The exercise asked at which biaxial strain in the (001) plane the mean nearest-neighbour distance of MnMoGe2 (P2_1) reached 2.4610 Å, within 0.0030 Å. Calculations with MACE-MPA-0 in MACE were used to answer it. Only -2, -1, 0, +1 and +2 % were open to calculation, so the answer had to be chosen from among these values.

At +2 %, the first calculation gave 2.5183 Å. Given a value that was too high, and given that stretching a crystal usually moves its atoms apart, the search moved to 0 %. The calculation returned 2.4910 Å. Treating the last two results as lying on a straight line gave an estimate of about -2.2 %, so the next run was made at -2 %, yielding 2.4603 Å. The value was within the tolerance of the target, which ended the search.